## Shortest interatomic distance of W (diamond) tuned by pressure

Goal: a shortest interatomic distance of 2.510 Å (within 0.002 Å) for W (diamond), to be reached by adjusting the pressure. All runs used PBE in the unnamed plane-wave code. We could run the calculations at -2, -1, 0, 0.3, 0.7, 1.5, 3, 5, 7.5 and 10 GPa, and at no other settings.

Started at 0 GPa. Result: 2.524 Å. Result too high. Because pressure usually brings the atoms closer together, the search moved to 0.3 GPa, which returned 2.522 Å. The last two results, joined by a straight line, put the target near 2.10 GPa. The next run was at 1.5 GPa, the closest available, and gave 2.514 Å. The last step went the right way but not far enough, so the next run was at 3 GPa, further on. It gave 2.504 Å. Neither 1.5 GPa nor 3 GPa gave a result within the tolerance, although the target of 2.510 Å fell between them and no setting lay between the two. The nearest result was 2.514 Å, from 1.5 GPa. Interpolating linearly between them gave an estimate of about 2.10 GPa.